**Adjustment of the mean nearest-neighbour distance of Sn2SeS3 (P3m1) through the biaxial strain in the (0001) plane**

The aim is to identify the biaxial strain in the (0001) plane for which the mean nearest-neighbour distance of Sn2SeS3 (P3m1) equals 2.6303 Å to within 0.0010 Å. This is addressed by calculations with ABINIT at the PBE+D3(BJ) level. Only the settings -0.75, 0, +0.75 and +1.5 % could be sampled in the runs.

A first run at 0 % gives 2.6141 Å. The last value was found to be too low. This points to the side of +1.5 %, because stretching a crystal usually moves its atoms apart, and a value of 2.6296 Å was obtained with that setting. This result meets the target within the tolerance. The search was accordingly concluded, two runs having been made in all.